## Adjustment of pressure for a prescribed Sommerfeld coefficient of VSe2 (CdI2 type)

The pressure at which the Sommerfeld coefficient of VSe2 (CdI2 type) comes to 3.96 mJ/(K²·mol of atoms), within 0.02 mJ/(K²·mol of atoms), is sought. Calculations were performed with PBEsol+DMFT in w2dynamics 1.1.5 on the bands of Quantum ESPRESSO 7.5. The crystal structures had been relaxed with rVV10 before these calculations. The calculations assume a paramagnet at 600 K. No settings other than 0, 0.5, 1 and 1.5 GPa were considered in the calculations.

First, a run at 0 GPa is performed, giving 4.10 mJ/(K²·mol of atoms). A value that was too high was obtained in the first run, which used one of the two extreme settings. The remaining candidates all lay on one side, and 1 GPa was taken next. The result was 3.84 mJ/(K²·mol of atoms).

The target is estimated at about 0.54 GPa by a straight line through the two latest runs. The nearest setting that can be used is 0.5 GPa, and it gives 3.96 mJ/(K²·mol of atoms). This value lies within the tolerance, so the search was concluded after three runs.